# Density of SiC (R3m) tuned by pressure

Calculations with LDA in VASP 6.6.1 were used to find the pressure that brought the density of SiC (R3m) to 3.298 g/cm³, within 0.004 g/cm³. Runs were possible only at 0, 1.5, 3 and 6 GPa.

First run at 1.5 GPa: 3.280 g/cm³.
The value so far was too low. Since pressure raises the density, the next run used 6 GPa, on the side this pointed to, and gave 3.341 g/cm³.
From a straight line through the last two points, the target lay at about 2.8 GPa. At 3 GPa, the nearest available setting, the result was 3.301 g/cm³.
The result lay within the tolerance, so the search stopped there.